Target shear modulus within crystals of space group Cm that contain sulfur

Among 9 crystals of space group Cm that contain sulfur, one with a shear modulus of 17.7 GPa within 0.9 GPa is sought. PET-OMat-S calculations in UPET, one candidate at a time. Below are the volumes per atom of all candidates, as calculated earlier.

| candidate | volume per atom (Å³) |
|---|---|
| ZnHgS2 | 23.322 |
| Mg3Hg3SeS5 | 25.564 |
| CaCu2SnSe3S | 25.382 |
| Cd5Te2Se2S | 31.494 |
| Zn4Be2Se3S3 | 19.748 |
| Zn2Pb3Se2S3 | 28.150 |
| Zn3Al3AsP2S3 | 20.977 |
| Ag4TeSeS4 | 20.285 |
| Zn2Cd3Se2S3 | 25.021 |

Among crystals of space group Cm that contain sulfur, those with a larger volume per atom have mostly had a lower shear modulus in earlier results, which guides the search.

1. Starting with Zn2Pb3Se2S3: shear modulus 11.6 GPa.
2. Below the target, so a smaller volume per atom is tried next. Mg3Hg3SeS5, at 25.564 Å³, gives 17.1 GPa.

Close enough to 17.7 GPa, so this is the crystal sought.